### Targeting a given mean nearest-neighbour distance within crystals of three elements

The search covers 14 crystals of three elements, with the aim of finding a mean nearest-neighbour distance of 1.973 Å (tolerance 0.040 Å). Candidates were calculated one after another with PET-OMAD-S in UPET 0.3.1.

For all candidates, the mean atomic mass is already known and is given in the following table.

| candidate | structure | mean atomic mass (u) |
|---|---|---|
| MgCuBi | half-Heusler | 98.94 |
| LiGa2Pt | Heusler | 85.37 |
| Zn4Se3S | P-43m | 66.31 |
| CaAuBi | half-Heusler | 148.68 |
| HfTi3Si4 | Pmc2_1 | 54.30 |
| KLiTe2 | P6_3/mmc | 75.31 |
| MoTeO6 | P6/mmm | 39.94 |
| ZrTiN2 | C2/m | 41.78 |
| GaMo6Bi | Pm-3 | 106.80 |
| Al3Cu2Ir | Cmmm | 66.71 |
| TaVC2 | R-3m | 63.98 |
| ZrTaSi | Fmmm | 100.09 |
| Si2GeC | Pmm2 | 35.20 |
| TiNb7N8 | Cmmm | 50.64 |

The choice of candidates relied on earlier results for crystals of three elements, in which the mean nearest-neighbour distance is mostly larger where the mean atomic mass is higher. The first candidate is ZrTaSi, with a mean nearest-neighbour distance of 2.664 Å. The value lies above the target. MoTeO6, whose mean atomic mass is lower at 39.94 u, was calculated next and gives 1.923 Å. The linear estimate from the last two results is a mean atomic mass of about 44.00 u. The closest remaining candidate is ZrTiN2, with 41.78 u, and it yields 2.162 Å. The search was stopped after three runs. According to the results so far and the rule used to select candidates, the sought crystal should have a mean atomic mass in the range 39.94 u to 41.78 u. No untried candidate lies in this range, and the closest value obtained was 1.923 Å, for MoTeO6.